The aim is to find, among 12 crystals of two elements, a crystal whose lattice thermal conductivity at 300 K is 108 W/(m K) to within 4 W/(m K). The lattice thermal conductivity at 300 K was computed with PET-OMAD-S in UPET, one candidate at a time. The table below gives the transverse speed of sound for each candidate, as obtained in earlier calculations.

| candidate | transverse speed of sound (km/s) |
|---|---|
| FeAs2 (Pnnm) | 3.47 |
| BN (zinc blende) | 9.79 |
| Be2C (antifluorite) | 9.34 |
| Ga2O3 (C2/m) | 3.52 |
| TiO2 (P2_1/c) | 4.64 |
| SiS2 (I-42d) | 2.52 |
| CaSe (rock salt) | 2.87 |
| SiO2 (P3_221) | 3.97 |
| OsAs2 (Pnnm) | 3.10 |
| CaO (rock salt) | 4.71 |
| Si7Ge (Amm2) | 4.22 |
| FeS2 (Pnnm) | 4.98 |

The choice is guided by earlier results for crystals of two elements: those with a higher transverse speed of sound mostly also have a higher lattice thermal conductivity at 300 K.

The first candidate is Ga2O3, whose lattice thermal conductivity at 300 K comes out as 15 W/(m K). This is below the target, so we turned to Si7Ge, whose transverse speed of sound of 4.22 km/s is higher. Its result is 49 W/(m K). Fitting a straight line to the last two results gives a transverse speed of sound of about 5.43 km/s for the target. The next candidate is FeS2 (4.98 km/s), the nearest one remaining, which gives 65 W/(m K). Too low a value calls for a higher transverse speed of sound. The next candidate is Be2C, at 9.34 km/s, and it gives 106 W/(m K). That matches the target of 108 W/(m K), so this is the crystal sought, found after four runs.